Runs with LDA in VASP are used to find the biaxial strain in the (001) plane at which Na5LiS6 (Amm2) reaches a band gap of 0.48 eV. A deviation of up to 0.01 eV is accepted. Before these calculations, all structures were relaxed with PBE. Calculations are available only at -2.25, -1.5, -0.75 and 0 %.

Run 1 is at 0 % and gives 0.57 eV. The first run used an extreme setting. Its value was too high. Only settings on one side remain. The next run uses -0.75 %. It gives 0.54 eV. A linear estimate from the last two runs puts the target near -2.25 %. The closest setting that can be used is -2.25 %. The run there gives 0.48 eV. The tolerance is met. The search took three runs in total.

The following table repeats the runs from the text. Their order matches the order in which they were made.

| strain (%) | band gap (eV) |
|---|---|
| 0 | 0.57 |
| -0.75 | 0.54 |
| -2.25 | 0.48 |